Finding the strain along [001] under uniaxial stress at which Y2SiGeO7 (Cm) reaches a target volume per atom

At what strain along [001] under uniaxial stress is the volume per atom of Y2SiGeO7 (Cm) 13.559 Å³, to within 0.006 Å³? We find out with PBEsol calculations in VASP 6.6.1. Runs are possible only at -1, 0, +1 and +2 %.

The first try uses 0 % and yields 13.470 Å³. With the value too low, the search turns to +1 %, because stretching a crystal usually gives it more volume. The run gives 13.512 Å³.

A linear estimate places the target at about +2.1 %. Since +2 % is the nearest available setting, the next run uses it and gives 13.555 Å³. The result is close enough to the target of 13.559 Å³. The search stops here.